This section looks for a band gap of 1.92 eV, to within 0.20 eV, among 14 crystals that contain germanium. The band gap of each candidate is computed separately with HSE06@PBE in GPAW. The structures used here had been relaxed with LDA in a previous step. The known mean atomic mass of the candidates is as follows.

| candidate | mean atomic mass (u) |
|---|---|
| Ge5SnN8 (I-4) | 42.42 |
| Hf2GeN4 (P2_1/m) | 69.38 |
| ZrSiGe2O8 (Imm2) | 32.71 |
| Li2Ge2O5 (Ccc2) | 26.57 |
| LiGe3P3 (Pmc2_1) | 45.39 |
| KGe3P3 (Pmc2_1) | 49.99 |
| SiGeO4 (P2_1) | 27.45 |
| RbKGe2O3 (R-3m) | 45.40 |
| SiGeSn6O16 (Pmmm) | 44.54 |
| GeSnN2 (Ima2) | 54.84 |
| GaInCd3GeO8 (Cm) | 51.60 |
| Li4Si3GeO10 (P1) | 19.15 |
| HfSiGeSnO8 (I-4m2) | 43.83 |
| SiGe2SnO8 (C2/m) | 35.00 |

Among crystals that contain germanium, a higher mean atomic mass has mostly gone with a smaller band gap in earlier results, and the search uses this as a guide.

A first calculation for Li4Si3GeO10 gives 6.63 eV. The result exceeds the target. The next candidate therefore has a higher mean atomic mass: GaInCd3GeO8 (51.60 u), which gives 1.94 eV. The crystal matches the target value 1.92 eV within the tolerance, which ends the search.